Searching over the thickness of a film with (10-11) faces for a wanted band gap of LiNbO3 (R-3)

Which thickness of a film with (10-11) faces gives LiNbO3 (R-3) a band gap of 3.70 eV? A result within 0.01 eV counts as a hit. Runs are made with PBE in Quantum ESPRESSO 7.5. The runs are limited to 4.3, 8.7, 13 and 17.3 Å.

We start at 4.3 Å. The result is 3.20 eV. The first run sits at one end of the available settings. Its value is too low. Settings on one side remain to be tried. Next comes 8.7 Å, with a result of 3.67 eV. We moved toward the target but did not reach it. We continue to 13 Å. This gives 3.70 eV. The tolerance is met. The search took three runs in total.